## Finding the biaxial strain in the (100) plane that gives TiTa (P4/nmm) a chosen mean nearest-neighbour distance

The target is a mean nearest-neighbour distance of 2.820 Å for TiTa (P4/nmm), with a tolerance of 0.001 Å. We vary the biaxial strain in the (100) plane and calculate each setting with PBEsol in SIESTA. For this question the available settings are -3, -1.5, 0, +1.5 and +3 %. Intermediate values cannot be run.

We start at 0 % and obtain 2.800 Å. The result so far is too low, and stretching a crystal usually moves its atoms apart. On that basis the search continues with +1.5 %, which returns 2.809 Å.

A linear estimate from the last two runs puts the target near +3.3 %. We run at +3 %, the closest setting available, and get 2.820 Å. With this result inside the tolerance, the search is complete. It took three runs in total.